**Si2GeN4 (P2_1/m): choosing the biaxial strain in the (001) plane to reach a target volume per atom**

The question here is at which biaxial strain in the (001) plane the volume per atom of Si2GeN4 (P2_1/m) reaches 11.117 Å³, within 0.020 Å³. We answer it with SevenNet-0 calculations in SevenNet 0.13.0. Only the settings -1, 0, +1 and +2 % can be computed, and the search is restricted to these values.

The search begins at 0 %, with a result of 11.258 Å³.

The result so far is too high, and stretching a crystal usually gives it more volume. On that basis the search continues with -1 %, which returns 11.118 Å³. With this result inside the tolerance, the search is complete. It took two runs in total.